Search among crystals that contain antimony for a wanted band gap

The search covers 12 crystals that contain antimony. Sought: a band gap of 1.2 eV within 0.1 eV, calculated with PBEsol in Quantum ESPRESSO, one candidate per run. All structures had been relaxed with PBE prior to the calculations.

Listed below, the mean atomic mass of every candidate, known beforehand.

| candidate | mean atomic mass (u) |
|---|---|
| NbSb2AsO10 (Amm2) | 41 |
| GaIn2SbN2 (P3m1) | 75 |
| Al3SbP2 (Cc) | 44 |
| TaAg2SbO6 (R-3) | 61 |
| Al4Sb3As (P3m1) | 69 |
| Si5GeSb8 (Cc) | 85 |
| Al3SbP2 (Imm2) | 44 |
| Li2TaSbO6 (R3) | 41 |
| GaInSbAs (R3m) | 95 |
| RuSb2 (Pnnm) | 115 |
| Ba3Cd2Sb4 (C2/m) | 125 |
| Al4SbAs3 (Amm2) | 57 |

Among crystals that contain antimony, those with a higher mean atomic mass have mostly had a smaller band gap in earlier results. The choice follows this trend.

1. First run on GaIn2SbN2: 0.0 eV.
2. Since the value is below the target, NbSb2AsO10 follows, with its lower mean atomic mass of 41 u. It gives 1.2 eV.

This crystal meets the target within tolerance, found after two runs. End of search.